Which of 10 crystals of four elements has a formation energy of -0.595 eV/atom, within 0.070 eV/atom? To find out, the formation energy is calculated with HSE06 in VASP for one candidate at a time.

As a starting point, earlier calculations supply the volume per atom of each candidate, summarised below.

```
candidate           volume per atom (Å³)
LaInAu2O4 (C2/m)                  17.109
Cd4TeSeS2 (I-4)                   28.605
Ca2ScTaO6 (Fm-3m)                 12.855
Cd2Si2SbAs3 (C2)                  25.389
LiIn3P2Te2 (P-4m2)                28.945
Ba2BiSbO6 (R-3)                   15.630
MgAg2SiTe4 (I-4)                  31.346
MgAg2SnSe4 (I-42m)                27.573
AlGaCu2Te4 (Pc)                   27.636
SrBiAsS6 (P312)                   25.646
```

The search is guided by a trend seen in earlier results for crystals of four elements, namely that those with a larger volume per atom mostly also have a higher formation energy.

1. Our first calculation is for MgAg2SiTe4, and the result is -0.393 eV/atom.
2. To bring the value down, the next candidate is LiIn3P2Te2, with a smaller volume per atom, namely 28.945 Å³. Its result is -0.528 eV/atom.

This crystal therefore meets the target of -0.595 eV/atom within the tolerance, and the search ends after two runs.